The aim is the biaxial strain in the (0001) plane that brings the density of ZnSiN2 (P3m1) to 5.037 g/cm³, within 0.020 g/cm³. Calculations with PBEsol+U in VASP answer this. Calculations are available only at -2, -1, 0, +1 and +2 %.

The first run, at 0 %, gives 4.949 g/cm³. The current value is too low, and stretching a crystal usually lowers its density. Accordingly, -2 % is tried next and yields 5.107 g/cm³.

A linear estimate from the last two runs puts the target at about -1.1 %. The nearest setting available is -1 %, which gives 5.027 g/cm³. This lies within tolerance, so the search stops after three runs.

Below, each run is listed in the order in which it was carried out.

| strain (%) | density (g/cm³) |
|---|---|
| 0 | 4.949 |
| -2 | 5.107 |
| -1 | 5.027 |